Screening crystals of three elements by minimum direct gap

Among 15 crystals of three elements, one with a minimum direct gap of 3.839 eV, within 0.100 eV, is sought. Each candidate gets a separate r2SCANh calculation in the unnamed code. Before these calculations, all structures had been relaxed with PBEsol.

For guidance, the mean atomic mass of each candidate is given here.

```
candidate	mean atomic mass (u)
Ta3VO10 (Pm)	53.8
La3YO6 (P3m1)	60.2
Zn3SnO4 (Cm)	47.4
SnSiO4 (Cmmm)	35.1
MgZn3O4 (P3m1)	35.6
Hf2Pb3S7 (I4/mmm)	100.2
ScGaO3 (R3)	32.5
InCuO2 (R-3m)	52.6
VTlO3 (Pbcm)	60.7
GaInO3 (R3c)	46.5
In3As2P (P3m1)	87.5
ScGaO3 (R-3c)	32.5
GaInO3 (R3)	46.5
MgZn3O4 (Cm)	35.6
ScGaO3 (R3c)	32.5
```

Within crystals of three elements, earlier results indicate that the minimum direct gap is mostly smaller where the mean atomic mass is higher. This guides which candidate comes next.

For InCuO2, the first candidate, the minimum direct gap comes out as 2.182 eV. The value falls short of the target, which points to a lower mean atomic mass. ScGaO3 (R3), with 32.5 u, gives 5.594 eV. This is too high, so the next candidate has a higher mean atomic mass: Zn3SnO4, at 47.4 u. It gives 2.329 eV. A lower mean atomic mass should raise the result, so SnSiO4 (35.1 u) follows and gives 3.817 eV. This is the crystal the search was looking for.